For AlGaAsP (Cm), the aim is a minimum direct gap of 2.317 eV within 0.010 eV. The strain along [100] under uniaxial stress is varied, and each setting is calculated with LAK in VASP. The crystal structures used here had been relaxed beforehand with r2SCAN. The calculations are restricted to the following settings: -1.5, 0, +1.5 and +3 %.

Starting at −1.5 %, we obtain 2.446 eV.

The starting setting was at one end of the range, and the value it produced is too high. This leaves only settings on one side to try. We therefore continue with 0 %, which yields 2.441 eV.

Since the result is closer but still short of the target, we continue to +3 %, which yields 2.160 eV.

Drawing a straight line through the two most recent points gives roughly +1.3 % for the target. The closest setting we can use is +1.5 %, and it yields 2.324 eV.

Since this matches the target of 2.317 eV within the tolerance, no further runs are needed.

For reference, every run from the preceding steps is collected here in chronological order.

| strain (%) | minimum direct gap (eV) |
|---|---|
| −1.5 | 2.446 |
| 0 | 2.441 |
| 3 | 2.160 |
| 1.5 | 2.324 |